### A target linear thermal expansion coefficient at 300 K among crystals of the WC type

The aim is to find, among 12 crystals of the WC type, one with a linear thermal expansion coefficient at 300 K of 27 ×10⁻⁶/K, to within 1 ×10⁻⁶/K. The linear thermal expansion coefficient at 300 K is calculated with PBEsol in VASP 6.6.1, one candidate at a time. The table sets out the shear modulus of every candidate, as known from earlier calculations.

| candidate | shear modulus (GPa) |
|---|---|
| TiS | 112.21 |
| MgPt | 42.76 |
| MoC | 258.64 |
| IrRu | 180.35 |
| WSi | 117.78 |
| AlAg | 36.19 |
| TaC | 146.64 |
| CuPt | 82.59 |
| AlCu | 52.74 |
| ZrS | 94.55 |
| NbC | 105.67 |
| LiMg | 9.20 |

Earlier results suggest that, within crystals of the WC type, the linear thermal expansion coefficient at 300 K is mostly smaller where the shear modulus is higher. This informs the next choice. The search starts with IrRu, which gives 6 ×10⁻⁶/K. Too low, so the search moves to a lower shear modulus and takes LiMg, with 9.20 GPa. The result is 27 ×10⁻⁶/K. That matches the target of 27 ×10⁻⁶/K within the tolerance, so this is the crystal looked for, found after two runs.